The target is a maximum zone-centre phonon frequency without LO shift of 252 cm⁻¹, with a tolerance of 7 cm⁻¹. We compute candidates from 13 crystals that contain cobalt one after the other, using MACE-MPA-0 in MACE. The mean atomic mass is already known for every candidate. The table lists it:

| candidate | structure | mean atomic mass (u) |
|---|---|---|
| CoNiSiS4 | Cm | 39.14 |
| Al7CoCu4 | Cmm2 | 41.83 |
| Ta4CoNi3Si4 | Pm | 89.26 |
| Co2IrSi6 | P-3m1 | 53.18 |
| NbCo6W | P-6m2 | 78.79 |
| CoNi6IrSi8 | Pm | 51.75 |
| LaCo2SiGe | I4mm | 71.50 |
| MnCoSb2As2 | Pm | 84.54 |
| BeCo2O3 | Imm2 | 29.15 |
| Co2NiSi2 | P3m1 | 46.55 |
| CoAg | WC type | 83.40 |
| MnFe4CoNi2 | P4/mmm | 56.83 |
| CoMoGe | P-62m | 75.84 |

Among crystals that contain cobalt, a higher mean atomic mass has mostly gone together with a lower maximum zone-centre phonon frequency without LO shift in earlier results, and the search makes use of this.

We start with CoMoGe. The calculation gives 265 cm⁻¹.

This is too high, so we take a crystal with a higher mean atomic mass next: NbCo6W, whose mean atomic mass is 78.79 u. It gives 265 cm⁻¹.

Since the result is too high, we go to a higher mean atomic mass: MnCoSb2As2, at 84.54 u, gives 254 cm⁻¹.

With its value inside the tolerance around the target of 252 cm⁻¹, this crystal completes the search after three runs.